Screening crystals that contain iodine by minimum direct gap

The question is which of 11 crystals that contain iodine has a minimum direct gap of 3.88 eV, within 0.10 eV. We calculate the minimum direct gap one candidate at a time with PBE in PySCF. For reference, the known values of mean atomic mass are:

| candidate | structure | mean atomic mass (u) |
|---|---|---|
| Cs3Sb2I9 | P-3m1 | 127.45 |
| LaIO | P4/nmm | 93.94 |
| CsCdI2Cl | Pmmm | 106.91 |
| Cs2SnI4Br2 | Imm2 | 116.88 |
| Cs4NbBiI12 | R-3m | 130.91 |
| Cs2Pb2I3Cl3 | Pmm2 | 116.73 |
| Cs2IBr | P4/mmm | 118.16 |
| CsPbI3 | Pnma | 144.16 |
| LiI | wurtzite | 66.92 |
| K3I2Br | P-3m1 | 75.17 |
| Cs2Pb2I3Br3 | Pmm2 | 130.06 |

Among crystals that contain iodine, those with a higher mean atomic mass mostly have a smaller minimum direct gap, judging by earlier results. That shapes which candidate we try. First up is Cs3Sb2I9, with a minimum direct gap of 1.61 eV. Since the value is too low, we try LaIO, which has a lower mean atomic mass of 93.94 u. Result: 3.90 eV. The search is done, since this crystal is the match. Total: two runs.